The strain along [100] under uniaxial stress at which Hf3Ti2NbN6 (Amm2) reaches a chosen density

We look for the strain along [100] under uniaxial stress that brings the density of Hf3Ti2NbN6 (Amm2) to 10.336 g/cm³, allowing a deviation of 0.020 g/cm³. The runs are PBEsol calculations carried out in GPAW. Here the available settings are 0, +1.5, +3 and +4.5 %, and results exist for no others.

We begin at 0 % and obtain 10.450 g/cm³. As the value we have is too high, we use the fact that stretching a crystal usually lowers its density to decide where to go next. This points to +3 %, for which the calculation gives 10.236 g/cm³.

Taking the last two runs as points on a straight line puts the target at roughly +1.6 %. Running at +1.5 %, as near to that as the settings allow, gives 10.343 g/cm³. That is the answer: +1.5 %, with a value of 10.343 g/cm³, meets the target of 10.336 g/cm³, found after three runs.